The strain normal to the plane of Ta2NbW3 (Cmmm) is to be brought to −1.076 %, with a tolerance of 0.200 %, by varying the biaxial strain in the (001) plane. All values are obtained from PET-OMAD-S calculations in UPET. Calculations can be carried out at the following settings only: -2, -1, +1 and +2 %.

At −1 %, the calculation yields 1.202 %. The next setting is fixed by the observation that a crystal that is stretched in a plane usually gets thinner across it. As the present value is too high, the run is made at +1 %. It gives −1.149 %. The result agrees with the target within the tolerance, so the search is stopped after two runs. Interpolation between the calculated points places exactly −1.076 % at roughly +0.94 %.